There are 11 crystals that contain hafnium to choose from. We want one with a density of states near the Fermi level of 0.56 states/eV per atom, give or take 0.03 states/eV per atom. We calculate one candidate at a time with PBEsol in VASP.

The following table gives the mean nearest-neighbour distance of every candidate, taken from earlier calculations.

```json
[
  {"candidate": "HfTiSi2", "structure": "R-3m", "mean nearest-neighbour distance (Å)": 2.5579},
  {"candidate": "Zr3HfSi4", "structure": "Pmmm", "mean nearest-neighbour distance (Å)": 2.7268},
  {"candidate": "SrHfBr2", "structure": "P-3m1", "mean nearest-neighbour distance (Å)": 2.9197},
  {"candidate": "Zr2HfSiN4", "structure": "Pmm2", "mean nearest-neighbour distance (Å)": 2.1117},
  {"candidate": "HfNb2Si6", "structure": "C222", "mean nearest-neighbour distance (Å)": 2.5891},
  {"candidate": "HfTiIr4", "structure": "F-43m", "mean nearest-neighbour distance (Å)": 2.7136},
  {"candidate": "Hf2SeS", "structure": "Imm2", "mean nearest-neighbour distance (Å)": 2.6213},
  {"candidate": "HfTi2NbSi4", "structure": "Pmmm", "mean nearest-neighbour distance (Å)": 2.6108},
  {"candidate": "HfTaSi4", "structure": "F222", "mean nearest-neighbour distance (Å)": 2.5781},
  {"candidate": "Hf4C3N", "structure": "Cmmm", "mean nearest-neighbour distance (Å)": 2.2858},
  {"candidate": "Hf2NiIr", "structure": "P4/mmm", "mean nearest-neighbour distance (Å)": 2.7411}
]
```

The choice was guided by earlier results for crystals that contain hafnium. In that group, those with a larger mean nearest-neighbour distance mostly have a higher density of states near the Fermi level. For HfNb2Si6, the first candidate, we get 0.23 states/eV per atom. The value is too low, so the next crystal needs a larger mean nearest-neighbour distance. We try Hf2NiIr (2.7411 Å) and get 0.81 states/eV per atom. From the last two results, a straight line suggests a mean nearest-neighbour distance near 2.6756 Å. We take HfTiIr4, whose mean nearest-neighbour distance is 2.7136 Å. The result is 1.05 states/eV per atom. With HfTiIr4, we got further from the target. This does not fit the rule of thumb. The mean nearest-neighbour distance is only part of the story. The search continues. Since the result is too high, we look for a smaller mean nearest-neighbour distance. HfTi2NbSi4 has 2.6108 Å. Its result is 0.57 states/eV per atom. This is within the tolerance of the target. So this is the crystal we were looking for.